This problem asks for the share of Ag replaced by Cu that brings the Debye temperature of ScAg (CsCl type) to 276 K, within 4 K. Each run is a PET-OMAD-S calculation in UPET. The settings for which runs can be made are limited to 0, 25, 75 and 100 %. Values between or beyond these cannot be calculated.

At 100 %, the first calculation yields 357 K. The first run, at the extreme setting, gave a value that was too high, which leaves only one direction open. The run at 75 % comes next and yields 333 K. The straight line through the two most recent results meets the target at roughly 16 %. At 25 %, the nearest setting available, the result is 292 K. Taking the last two runs and assuming a straight line, the target is expected near 5 %. The nearest possible setting is 0 %, and it gives 275 K. The target is thus met within the tolerance, and the search concludes after four runs.

The runs described above are listed in the table below, in the order in which they were carried out.

| share replaced (%) | elastic Debye temperature (K) |
|---|---|
| 100 | 357 |
| 75 | 333 |
| 25 | 292 |
| 0 | 275 |